At which biaxial strain in the (0001) plane does the minimum direct gap of TiSiC2 (P3m1) reach 1.103 eV, within 0.006 eV? I answer this with PBE calculations in FLEUR. Runs are available at -2, -1, 0, +1 and +2 % and at no other settings.

My first run is at +2 %. It gives 1.121 eV.

My first run used the setting at one end of the range, and its result came out too high. That leaves only settings on one side, so I ran 0 % next, which gives 1.072 eV.

A straight line through the last two runs reaches the target at about +1.3 %. The nearest available setting is +1 %, which gives 1.090 eV.

The search ends without a match. Results for +1 % and +2 %, adjacent settings, fall on either side of 1.103 eV, and both are outside the tolerance. +1 % comes closest at 1.090 eV. Interpolating linearly between them, I estimate the target setting at about +1.4 %.